Goal: an ionisation energy of 7.34 eV, within 0.10 eV, among 14 films that contain lithium. Method HSE06@PBE, program GPAW 26.7.0, one crystal per run. Before the runs, all structures had been relaxed with r2SCAN. Band gap for each candidate, from earlier calculations:

```json
[
  {"candidate": "Li2GeO3(100)", "crystal structure": "Cmc2_1", "film": "9.7 Å", "band gap (eV)": 5.647},
  {"candidate": "LiHC2O2(010)", "crystal structure": "P-1", "film": "4.7 Å", "band gap (eV)": 4.449},
  {"candidate": "Li3AlGa2Se3S3(010)", "crystal structure": "Cm", "film": "5.5 Å", "band gap (eV)": 2.603},
  {"candidate": "Li2Se(111)", "crystal structure": "antifluorite", "film": "17.4 Å", "band gap (eV)": 3.990},
  {"candidate": "CsLiS(11-20)", "crystal structure": "P6_3/mmc", "film": "6.4 Å", "band gap (eV)": 2.756},
  {"candidate": "Na5LiC6(010)", "crystal structure": "Imm2", "film": "6.1 Å", "band gap (eV)": 4.595},
  {"candidate": "LiBr(001)", "crystal structure": "rock salt", "film": "8.3 Å", "band gap (eV)": 5.930},
  {"candidate": "Li9Bi2Sb(001)", "crystal structure": "Immm", "film": "7.0 Å", "band gap (eV)": 1.028},
  {"candidate": "Li2SiO3(110)", "crystal structure": "Cmc2_1", "film": "9.3 Å", "band gap (eV)": 5.799},
  {"candidate": "Li2HCl(11-20)", "crystal structure": "R-3m", "film": "11.6 Å", "band gap (eV)": 4.610},
  {"candidate": "Li2GePbS4(100)", "crystal structure": "I-42m", "film": "6.5 Å", "band gap (eV)": 2.770},
  {"candidate": "Li4PH(001)", "crystal structure": "I4_1/a", "film": "9.0 Å", "band gap (eV)": 2.183},
  {"candidate": "LiBC(11-20)", "crystal structure": "P6_3/mmc", "film": "5.5 Å", "band gap (eV)": 1.421},
  {"candidate": "LiCl(110)", "crystal structure": "rock salt", "film": "7.2 Å", "band gap (eV)": 6.387}
]
```

Guide for the search: in earlier results for films that contain lithium, ionisation energy mostly rises with band gap, a larger band gap going with a higher ionisation energy.

The first candidate, Li4PH(001), gives 3.85 eV. To bring the result up, LiCl(110) is calculated next, with a larger band gap of 6.387 eV. It gives 7.80 eV. Estimate by straight line: band gap ≈ 5.897 eV. Next LiBr(001) (5.930 eV): 7.39 eV. Accepted as the crystal looked for. Total: three runs.